**Mn3ZnF8 (P-42m): uniaxial stress against strain along [001] under uniaxial stress**

Target: uniaxial stress of Mn3ZnF8 (P-42m) at 2.03 GPa ± 0.30 GPa. Variable: strain along [001] under uniaxial stress. Method PBEsol, program GPAW. Runs are available only at -2.4, -1.2, +1.2 and +2.4 %.

Initial setting +1.2 %, result 1.36 GPa.

Value so far is too low. Since more stretching needs more tensile stress, the next setting is +2.4 %, which gives 2.16 GPa. That meets the tolerance. No further runs needed.